The question is which of 10 films with (010) faces that contain molybdenum reaches a work function of 4.483 eV within 0.010 eV. Each candidate gets its own LDA calculation in SIESTA 5.4.2. Earlier calculations give the following mean nearest-neighbour distance for the candidates:

| candidate | crystal structure | film | mean nearest-neighbour distance (Å) |
|---|---|---|---|
| TiNbMo2(010) | Imm2 | 6.6 Å | 2.63 |
| Ta2Cr3Mo5(010) | – | 11 Å, Ta at the surface | 2.57 |
| TaMo(010) | – | 9 Å, Ta at the surface | 2.70 |
| TaWMo2(010) | – | 9 Å, W at the surface | 2.66 |
| CrMo(010) | – | 11 Å, Cr at the surface | 2.50 |
| Ti2Cr3Mo5(010) | – | 11 Å, Ti at the surface | 2.57 |
| TaNbMo2(010) | – | 9 Å, Nb at the surface | 2.70 |
| Fe2Co3Mo(010) | – | 12 Å, Mo at the surface | 2.39 |
| V2Cr3Mo5(010) | – | 11 Å, V at the surface | 2.54 |
| TiTaMo2(010) | – | 9 Å, Ti at the surface | 2.65 |

For films with (010) faces that contain molybdenum, earlier results suggest that the work function is mostly smaller when the mean nearest-neighbour distance is larger. I pick the next candidate with this in mind.

The first candidate is TaMo(010), and its work function comes out as 4.424 eV. The result is too low. Next is TaWMo2(010), whose mean nearest-neighbour distance is smaller at 2.66 Å, and it gives 4.472 eV. Going by a straight line through the last two results, the target lies near a mean nearest-neighbour distance of 2.65 Å. The closest remaining candidate is TiTaMo2(010), at 2.65 Å, which gives 4.113 eV. With TiTaMo2(010) the value went the wrong way, contrary to the rule of thumb. The mean nearest-neighbour distance alone does not decide it, and I go on. To bring the value up I go to a smaller mean nearest-neighbour distance: CrMo(010) at 2.50 Å gives 4.478 eV. So this is the one, found after four runs.